This entry records a search over pressure for BP (wurtzite). The target is a lattice parameter c of 5.27 Å, within 0.01 Å, and each run is a vdW-DF-cx calculation in SIESTA 5.4.2. The available runs cover 0, 1.5, 3 and 6 GPa and nothing in between.

Starting at 0 GPa, I obtain 5.33 Å. At this point the value was too high, and it is known that pressure usually shortens the lattice parameters. Following that, I tried 1.5 GPa, which gave 5.32 Å. The value moved toward the target but not enough, so I try 3 GPa, further along. It gives 5.30 Å. Drawing a straight line through the last two results puts the target at about 5.2 GPa. At 6 GPa, the nearest setting I can use, the result is 5.27 Å. This result meets the target within the tolerance, and four runs were enough.